This section identifies which of 12 crystals of space group C2/m reaches a transverse speed of sound of 1.6 km/s to within 0.1 km/s. Each candidate is calculated in turn with PET-OMAD-S in UPET. Earlier calculations provide the volume per atom of each candidate, listed as follows.

| candidate | volume per atom (Å³) |
|---|---|
| Ge7C | 19.70 |
| NaTlSb2Te4 | 31.69 |
| YInN2 | 13.49 |
| Ba3Ge7Pb2 | 26.45 |
| Ru3WO8 | 10.58 |
| Pb4Te2SeS | 30.12 |
| Zr3CN2 | 12.10 |
| Ti3Mo4 | 15.43 |
| Ti4Ta3VC8 | 10.15 |
| TaW3Si8 | 13.62 |
| MgTa2O6 | 12.34 |
| WAs2 | 16.74 |

Earlier results for crystals of space group C2/m show that those with a larger volume per atom mostly have a lower transverse speed of sound. This guides the choice of candidates.

The first candidate is TaW3Si8, with a calculated transverse speed of sound of 4.0 km/s.

The value is too high. We therefore turn to NaTlSb2Te4, whose volume per atom is larger at 31.69 Å³, and obtain 1.6 km/s.

This crystal is therefore the one sought, found after two runs.